The 12 crystals that contain zinc considered here are calculated one at a time with r2SCANh in VASP, until one gives a band gap of 2.02 eV within 0.10 eV. The geometries were taken from an earlier relaxation with PBE. For all candidates the mean atomic mass is available in advance:

```
candidate	structure	mean atomic mass (u)
Zn2GeSnO6	Ima2	41.81
MgZn2Se2S	P-3m1	57.51
ZnHgTeSe	P3m1	118.14
MgZnAl4O8	F-43m	23.26
Zn2Cd2SeS3	Amm2	66.34
Zn3CdSeS3	Amm2	60.46
ZnCd3SeS3	Amm2	72.22
MgZnH3F	Cm	18.62
Zn2TeSe	P3m1	84.33
ZnGeO3	Ibam	37.20
ZnCdTe2	P-4m2	108.25
Mg2Zn2H5F3	Cm	20.12
```

Among crystals that contain zinc, a higher mean atomic mass has mostly gone with a smaller band gap in earlier results, and the choice is guided by this.

For MgZnH3F, the first candidate, the band gap comes out at 3.06 eV. With the result above the target, Zn2GeSnO6 follows, having a mean atomic mass of 41.81 u, which is higher. Its result is 3.12 eV. The value for Zn2GeSnO6 departs from the target rather than approaching it, so the mean atomic mass is only a partial guide. With the result above the target, Zn2Cd2SeS3 follows, having a mean atomic mass of 66.34 u, which is higher. Its result is 2.05 eV. The result falls within the tolerance of the target, so this is the crystal being sought.